The task is to locate the biaxial strain in the (001) plane at which HfSn3O8 (Cmmm) reaches a minimum direct gap of 3.348 eV, with a tolerance of 0.010 eV. Calculations were done with HSE06@PBE in GPAW. All geometries come from an earlier relaxation with PBE. Runs are available only at -1.5, -1, -0.5 and 0 %.

The first run, at 0 %, gives 3.316 eV. Too low at the extreme setting means every candidate left lies on one side of it. The next run uses −0.5 % and returns 3.371 eV. The search ends without a match. The target of 3.348 eV lies between the results for −0.5 % and 0 %, two neighbouring settings, but neither is within tolerance. The closest is −0.5 %, with 3.371 eV. A straight line between the two results reaches the target at about −0.29 %.